Here the question is at what biaxial strain in the (001) plane the Fermi velocity of Pt2Si (I4/mmm) comes to 10.92 ×10⁵ m/s within 0.03 ×10⁵ m/s, and it is answered by PBE calculations run in SIESTA 5.4.2. Runs are restricted to -1, -0.5, 0, +0.5 and +1 %.

Starting at 0 %, the calculation yields 10.57 ×10⁵ m/s.

With the result too low and no direction yet known, a second calculation at −1 % gives 11.00 ×10⁵ m/s.

Somewhere between −1 % and 0 % the target must be reached, and a run at −0.5 % gives 10.87 ×10⁵ m/s.

Although 10.92 ×10⁵ m/s falls between the results for the neighbouring settings −1 % and −0.5 %, neither comes within the tolerance. Of the two, −0.5 % is closer, giving 10.87 ×10⁵ m/s. Interpolating linearly between them places the target at about −0.69 %.